Finding the strain along [1-100] under uniaxial stress that gives HfPtSe2S2 (P3m1) a set volume per atom

Find, with MACE-MPA-0+D3(BJ) in MACE, the strain along [1-100] under uniaxial stress that gives HfPtSe2S2 (P3m1) a volume per atom of 21.432 Å³ within 0.010 Å³. Runs can be made at -1, 0, +1 and +2 % only.

First, at +2 %, the result is 21.614 Å³. So far the value is too high, and stretching a crystal usually gives it more volume. This points to +1 %, giving 21.520 Å³. Drawing a straight line through the last two results gives roughly +0.1 %. The closest setting, 0 %, yields 21.433 Å³. This matches 21.432 Å³ within the tolerance. The search ends after three runs.

The runs are listed below in the order in which they were made.

| strain (%) | volume per atom (Å³) |
|---|---|
| 2 | 21.614 |
| 1 | 21.520 |
| 0 | 21.433 |